At what pressure does AlGaAg2O4 (C2/m) reach a minimum direct gap of 2.78 eV, to within 0.02 eV? I run mBJ calculations in VASP 6.6.1 to answer that. Before these calculations, PBEsol serves to relax the crystal structures. The available runs cover 0, 5, 10, 15 and 20 GPa, with nothing in between.

The first result, at 0 GPa, is 2.53 eV. A value below the target came from the very first run, which used an extreme setting. Only the settings on the opposite side are left, and 5 GPa is tried next, giving 2.66 eV. Drawing a straight line through the last two results, I expect the target near 9.6 GPa. I run the nearest available setting, 10 GPa, and get 2.79 eV. That result is close enough to 2.78 eV, and the search ends after three runs.